### Which of the crystals of space group P6_3/mmc that contain indium has the wanted Young's modulus

Among 13 crystals of space group P6_3/mmc that contain indium, we look for one whose Young's modulus is 81 GPa, to within 4 GPa. Each candidate is calculated separately with SevenNet-0, using SevenNet. For reference, we list the formation energy of each candidate. These values come from earlier calculations.

| candidate | formation energy (eV/atom) |
|---|---|
| Hf6In5 | -0.132 |
| CuInS2 | -0.365 |
| ScZn4InO7 | -1.863 |
| GaInSe3 | -0.415 |
| ScInSe3 | -0.988 |
| Ta6In5 | 0.190 |
| GaInS3 | -0.493 |
| AlInTe3 | -0.279 |
| InCuO2 | -1.177 |
| Zn4AlInO7 | -1.796 |
| Zn2In2O5 | -1.477 |
| YInCd2O5 | -1.889 |
| InTlS2 | -0.537 |

To choose among the candidates, we use a trend seen in earlier results for crystals of space group P6_3/mmc that contain indium: those with a higher formation energy mostly show a lower Young's modulus. For Zn4AlInO7, the first crystal we calculate, the Young's modulus is 126 GPa. The result is above the target. We therefore choose a candidate with a higher formation energy, namely ScInSe3 at -0.988 eV/atom, and obtain 22 GPa. The last two results give a linear estimate. The target should lie at a formation energy of about -1.446 eV/atom. Among those left, Zn2In2O5 is closest at -1.477 eV/atom. It yields 111 GPa. A linear estimate gives a formation energy of about -1.312 eV/atom. Among the remaining candidates, InCuO2 comes closest at -1.177 eV/atom. It gives 79 GPa. Since this falls within the tolerance, this crystal is the answer, found after four runs.